Matching the mean nearest-neighbour distance of BaAl4 (I4/mmm) to a target by changing the biaxial strain in the (001) plane

At which biaxial strain in the (001) plane does the mean nearest-neighbour distance of BaAl4 (I4/mmm) reach 2.892 Å, within 0.002 Å? We answer this with PBE+D3 calculations in CP2K. The choice of setting is limited to 0, +1.5, +3 and +4.5 %.

First run: 0 %, giving 2.855 Å. So far the value is too low. We know that stretching a crystal usually moves its atoms apart. The search therefore moves to +1.5 % and obtains 2.867 Å.

Drawing a straight line through the last two results gives about +4.6 %. At +4.5 %, the nearest setting, the result is 2.892 Å. The result meets the target of 2.892 Å within the tolerance. The search ends after three runs.

Table of all runs, in the order carried out:

| strain (%) | mean nearest-neighbour distance (Å) |
|---|---|
| 0 | 2.855 |
| 1.5 | 2.867 |
| 4.5 | 2.892 |